Using GLLB-SC in GPAW 26.7.0, we calculate the effective electron mass of 10 crystals that contain platinum in sequence until one reaches 0.86 mₑ within 0.02 mₑ. All structures had been relaxed with PBE prior to these calculations. The table lists the band gap for every candidate, taken from previous calculations.

```
candidate     structure  band gap (eV)
PtPb3S8            R-3m            0.8
K2PtBr6           Fm-3m            2.2
Cs2PtBr6          Fm-3m            2.7
Zr3PtS8            R-3m            1.0
PtSn3S8            R-3m            1.8
ZrPtGe     half-Heusler            1.5
Ti3PtS8            R-3m            0.6
Hf3PtS8            R-3m            1.0
HfPtGe     half-Heusler            1.4
Rb2PtBr6          Fm-3m            2.4
```

Among crystals that contain platinum, previous calculations indicate that those with a larger band gap tend to have a larger effective electron mass. The search uses this trend.

We start with HfPtGe, which gives 0.81 mₑ.

Too low: the next candidate needs a larger band gap. ZrPtGe, at 1.5 eV, yields 0.87 mₑ.

This is the crystal sought, and the search ends after two runs.